Calculations with PBEsol in Quantum ESPRESSO 7.5 are used to find a suitable pressure for AgBr (rock salt). The target is an elastic constant C12 of 50.7 GPa. The tolerance is 0.8 GPa. Calculations are restricted to the settings 2, 4, 6 and 8 GPa.

The first run is at 8 GPa. It gives 60.9 GPa. An extreme setting was used first. Its result is too high. This leaves the settings on one side only. The workflow selects 6 GPa from them and obtains 56.1 GPa. Fitting a straight line to the last two runs gives an estimate of 3.7 GPa. The run is made at 4 GPa, the nearest available setting. The result is 51.1 GPa. The target of 50.7 GPa is reached within the tolerance. The search stops after three runs.